At which share of Ag replaced by Au does the lattice parameter a of Ag (fcc) come to 4.080 Å within 0.001 Å? This was determined from a series of PBEsol calculations performed with Quantum ESPRESSO 7.5. Runs are available at 0, 25, 50, 75 and 100 % and at no other settings.

Starting at 25 %, we obtain 4.056 Å. The result is under the target. A second calculation at 75 %, performed to find out which direction to follow, gives 4.069 Å. The change is in the correct direction but too small. A run at 100 %, further along, gives 4.080 Å. As this falls within the tolerance, the search stops, having taken three runs in total.